Which of 13 crystals of space group P-43m that contain tellurium has a linear thermal expansion coefficient at 300 K of 6.4 ×10⁻⁶/K, to within 0.3 ×10⁻⁶/K? To find out, the linear thermal expansion coefficient at 300 K is calculated for one candidate at a time with PBEsol in VASP 6.6.1.

Here are the candidates alongside their Debye temperature, as found in earlier calculations.

```
candidate,elastic Debye temperature (K)
Zn4TeSe3,259.54
BeCd3Te4,186.88
Be4TeS3,537.54
Mg4Te3Se,194.04
NbCu3Te4,215.16
ZnCd3Te4,174.46
MgZn3Te4,208.04
Zn4TeO3,290.70
TaCu3Te4,203.55
Cd4Te3Se,164.78
Zn4TeS3,307.37
CdHg3Te4,140.94
Be4Te3S,376.82
```

Earlier results for crystals of space group P-43m that contain tellurium show that those with a higher Debye temperature mostly have a larger linear thermal expansion coefficient at 300 K as well, which helps to guide the choice.

Beginning with Zn4TeSe3, we obtain a linear thermal expansion coefficient at 300 K of 7.6 ×10⁻⁶/K. Since the value is above the target, a crystal with a lower Debye temperature comes next. MgZn3Te4, whose Debye temperature is 208.04 K, yields 6.9 ×10⁻⁶/K. From the last two results, the linear estimate is a Debye temperature of about 171.25 K. ZnCd3Te4 comes nearest among those not yet tried, with 174.46 K, and gives 6.0 ×10⁻⁶/K. A straight line through the last two points suggests a Debye temperature near 189.38 K. Of those left, BeCd3Te4 (186.88 K) comes closest, and yields 6.6 ×10⁻⁶/K. With that result, the search has found its crystal, after four runs.